## Pressure as a means of setting the minimum direct gap of CaS (rock salt)

This entry records the search for the pressure at which the minimum direct gap of CaS (rock salt) reaches 3.641 eV, within 0.005 eV. Each run is an r2SCAN calculation performed in GPAW. Calculations are available only at the following settings: 0, 1, 2 and 4 GPa.

Starting at 0 GPa, the value obtained is 3.662 eV. At the extreme setting used first, the value was too high. This leaves only the settings on one side to be tried. The run at 1 GPa gives 3.638 eV. This value meets the target of 3.641 eV within the tolerance, which concludes the search.